### Search over biaxial strain in the (111) plane for a target minimum direct gap in BaS (rock salt)

This record follows a search for the biaxial strain in the (111) plane that brings the minimum direct gap of BaS (rock salt) to 4.465 eV, within 0.003 eV. All runs used GLLB-SC in GPAW. The atomic positions and cell shapes were taken from a prior relaxation with PBEsol. Keep in mind that runs exist for -1.5, -0.75, 0, +0.75 and +1.5 % only.

Starting at +1.5 %, we obtain 4.475 eV. With the first run at the edge of the range and its value too high, there is just one direction left. We continue with +0.75 % and obtain 4.472 eV. A linear estimate from the last two runs puts the target near -1.00 %. We use the closest available setting, -0.75 %, and get 4.412 eV. The target is now bracketed by -0.75 % and +0.75 %. We continue at 0 %, between these two, which gives 4.465 eV. The result lies within the tolerance, and no further runs are needed.

The table below lists every run described above, in the order in which it was made.

```
strain (%)  minimum direct gap (eV)
1.5                           4.475
0.75                          4.472
-0.75                         4.412
0                             4.465
```